Which share of Al replaced by Ga gives Al4SbAs3 (Pmm2) the required formation energy

The task is to find the share of Al replaced by Ga at which the formation energy of Al4SbAs3 (Pmm2) reaches -0.516 eV/atom, within 0.007 eV/atom. r2SCAN calculations in VASP provide the answer. We can run calculations only at 0, 25, 50, 75 and 100 %.

Starting at 25 %, the result is -0.477 eV/atom.

That is too high, and one run does not show which way to go, so the second run uses 50 %. It gives -0.441 eV/atom.

That moves away from the target, so we switch to 0 % on the other side and get -0.513 eV/atom.

The result lies within the tolerance, which ends the search after three runs.